Among 11 crystals of three elements, which one has a band gap of 3.613 eV to within 0.090 eV? I find out by calculating candidates one by one with GLLB-SC, in GPAW 26.7.0. The structures used here had been relaxed beforehand with PBE, not with the method of the calculations themselves. The table below gives the known mean atomic mass of all candidates.

| candidate | structure | mean atomic mass (u) |
|---|---|---|
| MgCdTe2 | I-42d | 97.98 |
| SnSiO4 | Pmn2_1 | 35.13 |
| TiHgN2 | P3m1 | 69.12 |
| Rb2SnBr6 | Fm-3m | 85.45 |
| ZrSiO4 | F-43m | 30.55 |
| Mg3ZnTe4 | P-43m | 81.09 |
| ZnSnO3 | C2/m | 46.42 |
| PtPbBr6 | R-3m | 110.21 |
| BiSbTe3 | Cc | 142.71 |
| Li2HfN2 | P-3m1 | 44.08 |
| Zn3Te2Se | I-4m2 | 88.39 |

Earlier results for crystals of three elements show that those with a higher mean atomic mass mostly have a smaller band gap, and I use this to guide the choice.

The first candidate is SnSiO4, and its band gap comes out as 3.867 eV.

Too high. I therefore pick Li2HfN2, whose mean atomic mass is higher at 44.08 u, and obtain 3.563 eV.

This crystal fits 3.613 eV, and it ends the search after two runs.